## Finding a crystal with a given formation energy among crystals that contain lutetium

This search runs through 10 crystals that contain lutetium, one calculation at a time, until one has a formation energy of -3.42 eV/atom, within 0.08 eV/atom. All calculations use PBEsol in VASP.

The starting point is the mean nearest-neighbour distance of each candidate, which earlier calculations have already supplied:

| candidate | mean nearest-neighbour distance (Å) |
|---|---|
| Lu3NbO7 (Pnma) | 2.063 |
| Ba2LuRuO6 (Fm-3m) | 2.166 |
| Lu3InC (Pm-3m) | 2.555 |
| La3Lu4YO12 (Pm) | 2.218 |
| LuSiO (R-3m) | 2.257 |
| KLuTe2 (R-3m) | 3.130 |
| LuAl2GaO6 (Cm) | 1.832 |
| LuAlN2 (P4/mmm) | 2.227 |
| Lu2S3 (R-3c) | 2.628 |
| K2LaLuTe4 (C2/m) | 3.162 |

The choice of candidates is guided by what earlier results show for crystals that contain lutetium: a larger mean nearest-neighbour distance usually comes with a higher formation energy.

1. The calculation for Lu2S3, the first candidate, gives -2.03 eV/atom.
2. The last result lies above the target, which calls for a smaller mean nearest-neighbour distance. The candidate Lu3NbO7, at 2.063 Å, yields -3.38 eV/atom.

With this, the target of -3.42 eV/atom is met within the tolerance, and the search among the crystals is over.